At which strain along [111] under uniaxial stress does the phonon-limited electron mobility at 300 K across the stress of AlSb (zinc blende) reach 164 cm²/(V s), within 9 cm²/(V s)? We answer this with PBEsol calculations in Quantum ESPRESSO 7.5. For the mobility, the bands were fitted to HSE06 in VASP, and the electron–phonon couplings come from a GGA in Quantum ESPRESSO. Only the settings 0, +0.75, +1.5 and +2.25 % are available, so the search is limited to these values.

The search opens with a run at 0 %, which gives 343 cm²/(V s). The value from the first run, made at the extreme setting, is too high. With only one direction left, we take +1.5 % next. The result is 213 cm²/(V s). From the last two runs, a linear estimate points to +2.07 %. Rounding to the nearest available setting, we run at +2.25 % and obtain 164 cm²/(V s). This meets the target of 164 cm²/(V s) within the tolerance. The search is complete.

All runs so far are collected in the following table, in chronological order.

```
strain (%),phonon-limited electron mobility at 300 K across the stress (cm²/(V s))
0,343
1.5,213
2.25,164
```